### Screening crystals that contain cadmium for a target formation energy

Which of 10 crystals that contain cadmium has a formation energy of -0.779 eV/atom, within 0.040 eV/atom? We calculate the formation energy one candidate at a time with PBEsol in VASP 6.6.1. We start from the volume per atom of the candidates, as found in earlier calculations.

| candidate | volume per atom (Å³) |
|---|---|
| RbCdP (P4/nmm) | 26.73 |
| Cd2TeSe (R-3m) | 24.68 |
| Ga2Cd3O6 (R3m) | 13.23 |
| InCdBiTe (R3m) | 36.15 |
| Zn2CdHgTe4 (P3m1) | 31.11 |
| MgCdCu2O4 (R3m) | 12.41 |
| Sr2CdPt2 (Immm) | 24.22 |
| TiCdN2 (I-42d) | 13.69 |
| EuCd2Ag3 (Cmmm) | 21.51 |
| CdSn2As2 (R-3m) | 24.02 |

In earlier results for crystals that contain cadmium, candidates with a larger volume per atom were mostly those with a higher formation energy. This informs which one we try next.

The first result, for Zn2CdHgTe4, is -0.304 eV/atom.

The result is above the target. Next is EuCd2Ag3, with a smaller volume per atom of 21.51 Å³, giving -0.222 eV/atom.

The result for EuCd2Ag3 breaks the rule of thumb, a reminder that the volume per atom is not the only factor. The search continues. To bring the value down, the search moves to a smaller volume per atom and takes MgCdCu2O4 (12.41 Å³), which gives -1.103 eV/atom.

Drawing a straight line through the latest two results gives a volume per atom of about 15.76 Å³. We calculate TiCdN2 (13.69 Å³) and obtain -0.764 eV/atom.

With this result the crystal meets the target of -0.779 eV/atom, and we stop after four runs.